### Search among crystals that contain aluminium for a set minimum direct gap

We search 9 crystals that contain aluminium for a minimum direct gap of 1.41 eV, allowing 0.08 eV. The minimum direct gap of each candidate is computed separately with PBE0 in PySCF. All crystals entered the calculations in structures previously relaxed with PBE+D3(BJ). For every candidate, the mean atomic mass is known beforehand and given below.

```json
[
  {"candidate": "LiAlCl4 (P-4m2)", "mean atomic mass (u)": 29.3},
  {"candidate": "AlBN2 (P-6m2)", "mean atomic mass (u)": 16.5},
  {"candidate": "LiAlBr4 (P-4m2)", "mean atomic mass (u)": 58.9},
  {"candidate": "LiAlI4 (P-4m2)", "mean atomic mass (u)": 90.3},
  {"candidate": "Al2Se2BrCl (Pmm2)", "mean atomic mass (u)": 54.5},
  {"candidate": "Al4Se3S (P3m1)", "mean atomic mass (u)": 47.1},
  {"candidate": "Al4TeSe2S (P3m1)", "mean atomic mass (u)": 53.2},
  {"candidate": "AlB3N4 (P-6m2)", "mean atomic mass (u)": 14.4},
  {"candidate": "AlCl3 (C2/m)", "mean atomic mass (u)": 33.3}
]
```

The choice is guided by earlier results for crystals that contain aluminium: where the mean atomic mass is higher, the minimum direct gap is mostly smaller. The calculation for LiAlCl4, the first candidate, yields a minimum direct gap of 3.72 eV. Since the value is above the target, we turn to LiAlBr4, with a higher mean atomic mass of 58.9 u. It returns 2.33 eV. To bring the value down, the next candidate has a higher mean atomic mass. This is LiAlI4 at 90.3 u, giving 1.40 eV. This is within the tolerance, so this crystal is the one sought.